# Finding the strain along [001] under uniaxial stress that gives SnS2 (Fd-3m) a target band gap

At which strain along [001] under uniaxial stress does the band gap of SnS2 (Fd-3m) come to 2.26 eV, within 0.01 eV? To answer this, RS-DDH calculations are run in the unnamed plane-wave code at several settings. Before these calculations, the structures had been relaxed with a different method, HSE06. Only the settings -3.6, -2.4, -1.2 and 0 % can be computed.

The first run, at 0 %, gives 2.32 eV.

The first run used the setting at one end of the available range, and its result was too high. Only settings on one side of it remain, so the next run uses -2.4 %, which gives 2.19 eV.

The last two results define a straight line that reaches the target at about -1.1 %. Since the closest setting available is -1.2 %, the next run uses it and gives 2.26 eV.

That is close enough to the target of 2.26 eV, and the search stops after three runs.

Here is the complete set of runs from this workflow, arranged by the order of execution.

| strain (%) | band gap (eV) |
|---|---|
| 0 | 2.32 |
| -2.4 | 2.19 |
| -1.2 | 2.26 |